### Screening crystals of space group R-3m by minimum direct gap

Here we search 10 crystals of space group R-3m for a minimum direct gap of 5.21 eV, to within 0.09 eV. Each candidate is calculated in turn with r2SCAN, using the unnamed plane-wave code. From previous calculations, the formation energy of every candidate is known. The table lists them.

```
candidate   formation energy (eV/atom)
NbAgN2                         -0.4909
GaCuSe2                        -0.2984
Ge8Te4SeS3                     -0.0402
K4BrCl3                        -2.1952
HgPb3Se4                       -0.5267
YGaN2                          -0.9513
MgCd3Se4                       -0.8510
LiBiTe2                        -0.6034
MgZnSe2                        -0.9752
Ge4TeS3                        -0.0883
```

For crystals of space group R-3m, earlier data suggest the formation energy and the minimum direct gap mostly move in opposite directions: a higher formation energy usually means a smaller minimum direct gap. This steers the search.

Candidate one is MgZnSe2, and it gives 1.21 eV. That is too low, so a crystal with a lower formation energy is next: K4BrCl3, whose formation energy is -2.1952 eV/atom. It gives 5.23 eV. That matches 5.21 eV closely enough, so this crystal is the one.